**The minimum direct gap of crystals of space group C2: a screening for a target value**

The question is which of 13 crystals of space group C2 has a minimum direct gap of 0.500 eV, to within 0.100 eV. Candidates are calculated one after the other with PBEsol in ABINIT. For each candidate, earlier calculations provide the formation energy. They are summarised below.

```
candidate  formation energy (eV/atom)
K2GeSnO4                       −1.609
NaCuH2S2                       −0.360
Zr3Si3N8                       −1.288
Bi4Te3Se3                      −0.184
NaCuH2O2                       −0.968
Sc4Te3Se3                      −1.309
Li4YVO6                        −2.502
WSi3O8                         −2.455
Li4YTaO6                       −2.703
LiCu4BiO4                      −0.823
Li4YNbO6                       −2.638
B3BiO6                         −2.199
TaNb3N4                        −1.345
```

Earlier work on crystals of space group C2 links the formation energy to the minimum direct gap inversely. Where the formation energy is higher, the minimum direct gap mostly falls. This guides the selection.

First, TaNb3N4 is examined. Its minimum direct gap is 0.653 eV. Too high a value calls for a higher formation energy. The candidate Zr3Si3N8, with −1.288 eV/atom, is calculated next and gives 1.552 eV. The rule of thumb fails for Zr3Si3N8, whose result lies further from the target. Other factors besides the formation energy must play a role. The search proceeds. Since the result is too high, a candidate with a higher formation energy is chosen. NaCuH2S2 has a formation energy of −0.360 eV/atom and gives 2.613 eV. The result for NaCuH2S2 moved away from the target, against the rule of thumb. The formation energy is therefore not all that counts. The search goes on. Since the result is too high, a candidate with a higher formation energy is chosen. Bi4Te3Se3 has a formation energy of −0.184 eV/atom and gives 0.526 eV. It meets the target of 0.500 eV within the tolerance. The search ends after four runs.